## Tuning the film height of GaInSeS (single layer) by biaxial strain in its plane

Target: a film height of 3.18 Å for GaInSeS (single layer), within 0.01 Å. Parameter: biaxial strain in its plane. Method: r2SCAN in GPAW. Permitted settings for the runs: -0.75, 0, +0.75 and +1.5 %.

The first run, at 0 %, gives 3.15 Å. The value is too low, and the direction of change is not yet known, so a second run is made at +1.5 %, giving 3.09 Å. A linear estimate from the last two points puts the target near −0.75 %. The run at −0.75 %, the closest available setting, gives 3.18 Å. This is within the tolerance, and the search ends.